Calculations (PBE, CP2K) are used to find at which share of Ge replaced by Pb the lattice parameter c of ScTaGe4 (F222) equals 9.54 Å, to within 0.05 Å. Runs are possible only at the following settings: 0, 25, 50, 75 and 100 %.

At 75 %, 9.83 Å is obtained. Too high, but one run does not show which way to go. At 50 %, 9.57 Å is obtained. The result lies within the tolerance of the target, so the search was ended after two runs.